**Setting the ionisation energy of GaSb (wurtzite) by adjusting the thickness of a film with (10-10) faces**

The task is to find the thickness of a film with (10-10) faces at which GaSb (wurtzite) has an ionisation energy of 4.70 eV, to within 0.03 eV. The ionisation energy is calculated with LDA in CP2K. The crystal structures were relaxed beforehand with PBEsol. The available settings are 3.7, 7.5, 11.2 and 14.9 Å, and no other values can be run.

At 11.2 Å, the first calculation gives 4.61 eV. The first result falls short of the target. A second point is needed to see the direction, so we calculate at 14.9 Å and get 4.56 eV. This moved the value the wrong way. A run at 7.5 Å, on the other side, gives 4.69 eV. The search is therefore complete after three runs, with the result within the tolerance.

For reference, all runs from this solution are collected here in the order they were carried out.

```json
[
  {"thickness (Å)": 11.2, "ionisation energy (eV)": 4.61},
  {"thickness (Å)": 14.9, "ionisation energy (eV)": 4.56},
  {"thickness (Å)": 7.5, "ionisation energy (eV)": 4.69}
]
```